**Selection of a crystal with a target ionisation energy from films that contain gallium**

The question addressed here is which of 11 films that contain gallium has an ionisation energy of 6.40 eV, within 0.07 eV. The ionisation energy is calculated with HSE06@PBE in GPAW, one candidate at a time. Prior to these calculations, all structures were relaxed with PBEsol. For each candidate, the band gap has been obtained in earlier calculations. These values are as follows.

| candidate | crystal structure | film | band gap (eV) |
|---|---|---|---|
| Ga5SbAs4(010) | Cm | 4.1 Å | 2.04 |
| GaIn2P3(100) | I-4m2 | 10.1 Å | 1.59 |
| AlGa5N6(10-10) | P31m | 4.8 Å | 2.66 |
| GaInP2(110) | I-42d | 8.0 Å | 1.94 |
| AlGaAg2As2I2(100) | C2 | 9.2 Å | 1.17 |
| Ga3InO6(100) | – | 12 Å, In at the surface | 3.69 |
| Ga2S3(010) | Cc | 9.6 Å | 2.97 |
| Ga2In2Sb3As(11-20) | – | 9 Å, As at the surface | 1.50 |
| Al2GaSbP2(010) | – | 12 Å, Sb at the surface | 0.67 |
| GaAlAs2(110) | Pmn2_1 | 10.8 Å | 1.48 |
| AlGaInP3(11-20) | P3m1 | 5.9 Å | 1.20 |

Among films that contain gallium, a larger band gap has mostly gone with a higher ionisation energy in earlier results, and the search makes use of this.

For Ga3InO6(100), the first candidate, the calculated ionisation energy is 7.88 eV.

This is too high, so a crystal with a smaller band gap is taken next: Ga5SbAs4(010), whose band gap is 2.04 eV. It gives 5.48 eV.

A straight line through the last two results puts the target at a band gap of about 2.67 eV. Of those left, AlGa5N6(10-10) comes nearest (2.66 eV), and it gives 6.43 eV.

This crystal is the one looked for, and no further candidates need to be examined.